This search covers 11 crystals of space group Pmm2 that contain tin. The goal is a shear modulus of 33 GPa, within 1 GPa. Each candidate is calculated in turn with MACE-MPA-0 in MACE 0.3.16.

The table below lists the formation energy of each candidate. These values come from earlier calculations.

| candidate | formation energy (eV/atom) |
|---|---|
| NiCuAg4Sn2 | 0.038 |
| AgPd2Sn | −0.330 |
| HfSi2Ge2Sn3O16 | −2.194 |
| SrZr2SnO6 | −2.969 |
| HfAg5Sn2 | −0.029 |
| Ni12Sn3Sb | −0.166 |
| Ni3Pd3Sn2 | −0.285 |
| Ni2CuSn | −0.116 |
| Zn2Cd2GeSnO8 | −1.525 |
| Cu12Sn3Sb | 0.022 |
| Zr3Hf4Sn | −0.103 |

Earlier results for crystals of space group Pmm2 that contain tin show a trend. Those with a higher formation energy mostly have a lower shear modulus. This trend guides the choice of candidates.

First, NiCuAg4Sn2 is calculated. It gives 18 GPa.

The result is below the target. The next candidate should have a lower formation energy. That is AgPd2Sn, at −0.330 eV/atom, which gives 22 GPa.

By a straight line through the last two results, the target lies near a formation energy of −1.342 eV/atom. The next candidate is Zn2Cd2GeSnO8, with −1.525 eV/atom. It gives 48 GPa.

The search ends here without a match. Based on the results so far and the rule that guided the search, the wanted crystal should have a formation energy between −1.525 eV/atom and −0.330 eV/atom. None of the untried candidates falls in that range. The closest result was that of AgPd2Sn, at 22 GPa.